# Screening crystals that contain zinc by effective electron mass

This exercise looks for an effective electron mass of 0.24 mₑ, within 0.01 mₑ, among 11 crystals that contain zinc. Candidates are run one after the other with LDA in VASP 6.6.1. Previous calculations provide the band gap of each candidate. The table lists them.

```
candidate     structure  band gap (eV)
ZnCdHgS3           Imm2            0.6
Mg3Zn3P4          P-43m            0.7
K2Zn3TeN2        P6/mmm            0.8
ZnCd3Te3Se          R3m            0.6
Zn2AlGa2InO8         Pm            1.6
Zn2AlAgS4         I-42m            1.9
Zn4SiGe3N8           P1            2.5
Mg2ZnSeS2            Cm            2.4
ZnCd5Te6           P3m1            0.6
Zn5CdHg2S8           Pm            0.9
CdZnS2             P3m1            1.2
```

Earlier results for crystals that contain zinc show that those with a larger band gap mostly have a larger effective electron mass. This guides the choice of the next candidate.

We start with Zn5CdHg2S8 and obtain an effective electron mass of 0.12 mₑ. The result falls short of the target. We pick a crystal with a larger band gap, Zn2AlGa2InO8 at 1.6 eV, and obtain 0.24 mₑ. The result for Zn2AlGa2InO8 is 0.24 mₑ. This meets the target, and the search is complete.